At which biaxial strain in the (0001) plane does the mean nearest-neighbour distance of MgZn7O8 (P3m1) come to 1.958 Å, within 0.001 Å? Calculations with rigid-ion Morse in LAMMPS answer the question. The data set contains runs at -3, -2, -1 and 0 % only.

We start at 0 % and obtain 1.964 Å.

Because the value is too high and stretching a crystal usually moves its atoms apart, the search chooses -1 % next. That run returns 1.958 Å.

This value falls within the tolerance of the target, so the search ends here after two runs.